Determining the pressure needed for a given band gap of Hf3TiO8 (P2/m)

Our question concerns Hf3TiO8 (P2/m): for which pressure is its band gap equal to 3.56 eV, within a tolerance of 0.01 eV? We answer it by calculation, using VASP 6.6.1 with r2SCANh. All structures had been relaxed beforehand, using r2SCAN. It should be kept in mind that runs are possible at 0, 1.5, 3 and 6 GPa and at no other settings.

We begin at 1.5 GPa and obtain 3.59 eV. The result exceeds the target. With only one point, the right direction is unknown, so a second calculation follows at 6 GPa. It gives 3.66 eV. The last two runs define a straight line, which crosses the target at approximately -0.4 GPa. At the nearest available setting, 0 GPa, we obtain 3.56 eV. Since this value is close enough to the target of 3.56 eV, the search is complete. It took three runs.